The task: find which of 11 films that contain indium reaches a band gap of 3.2 eV, within 0.1 eV, calculating one candidate at a time with r2SCAN in the unnamed plane-wave code.

Known values of mean nearest-neighbour distance from earlier calculations:

| candidate | crystal structure | film | mean nearest-neighbour distance (Å) |
|---|---|---|---|
| AlGaIn2P4(010) | Cm | 10.1 Å | 2.3956 |
| In2PN(11-20) | P3m1 | 7.8 Å | 2.2074 |
| Al3In3SbAs3P2(10-10) | P31m | 12.4 Å | 2.4569 |
| GaInN2(11-20) | R-3m | 4.7 Å | 2.1323 |
| Al2InCu2(010) | – | 9 Å, In at the surface | 2.5548 |
| TaInSe2S2(001) | P2_1/c | 9.5 Å | 2.4347 |
| TaInO4(001) | P2/c | 7.8 Å | 1.9310 |
| InP(110) | zinc blende | 16.6 Å | 2.5398 |
| GaIn4P5(11-20) | R3m | 4.1 Å | 2.4283 |
| InSn(010) | Cmme | 6.9 Å | 3.1785 |
| In2Ir(110) | antifluorite | 11.2 Å | 2.7120 |

The choice is guided by earlier results for films that contain indium: where the mean nearest-neighbour distance is larger, values of band gap are mostly lower.

First comes In2PN(11-20), which gives 0.8 eV. That is too low, so a crystal with a smaller mean nearest-neighbour distance comes next: TaInO4(001), with 1.9310 Å. It gives 3.2 eV. Being close enough to 3.2 eV, this crystal ends the search.